Searching crystals that contain lithium for a chosen Debye temperature

We want to find, among 15 crystals that contain lithium, a crystal whose Debye temperature is 194 K, allowing 10 K. The Debye temperature is calculated for one candidate after another with PBEsol in the unnamed plane-wave code. Earlier calculations give the volume per atom of each candidate, as listed below.

| candidate | structure | volume per atom (Å³) |
|---|---|---|
| LiAlCd2Se4 | I-42m | 25.420 |
| LiScGe | P6_3mc | 16.637 |
| Li2ZnGeTe2Se2 | P1 | 25.891 |
| LiMg2GaS4 | I-42m | 21.249 |
| Li2In4Bi2Se3S | C2 | 28.705 |
| Li2GeSe3 | Cm | 23.229 |
| LiAlCo4Se8 | F-43m | 18.177 |
| LiRhO2 | R-3m | 9.313 |
| Li2NiO2 | Immm | 9.155 |
| KLiMnCl6 | P312 | 25.611 |
| Li3VS4 | P-43m | 25.515 |
| Li2YSbTe2Se2 | P2/m | 25.189 |
| Sr2LiReO6 | Fm-3m | 11.901 |
| KLi3Tl2I3Br3 | Cm | 29.844 |
| LiInTe2 | I-42d | 32.393 |

Earlier results for crystals that contain lithium show that those with a larger volume per atom mostly have a lower Debye temperature, and this guides the choice. The first candidate is LiAlCo4Se8, and its Debye temperature comes out as 313 K. The result exceeds the target. Next comes Li2YSbTe2Se2, with a larger volume per atom of 25.189 Å³, and it gives 236 K. If we draw a straight line through the last two results, the target falls at a volume per atom of roughly 29.014 Å³. The closest candidate left is Li2In4Bi2Se3S, at 28.705 Å³, which yields 168 K. Treating the last two results as lying on a straight line, we expect the target near a volume per atom of 27.361 Å³. We take Li2ZnGeTe2Se2, whose volume per atom of 25.891 Å³ is closest, and get 194 K. The search is complete after four runs, since this crystal meets the requirement.